## Search over strain along [0001] under uniaxial stress for the volume per atom of TiMoC (P3m1)

Calculations with PBE in CP2K 2026.2 determine the strain along [0001] under uniaxial stress at which the volume per atom of TiMoC (P3m1) comes to 12.753 Å³, within 0.006 Å³. The available settings are limited to -0.5, 0, +0.5 and +1 %.

A first calculation at -0.5 % yields 12.677 Å³. It is known that stretching a crystal usually gives it more volume. The value so far being too low, 0 % was chosen next and gave 12.713 Å³. A straight line through the last two runs reaches the target at about +0.56 %. The nearest available setting, +0.5 %, gives 12.750 Å³. This lies within the tolerance of the target, so the search ends.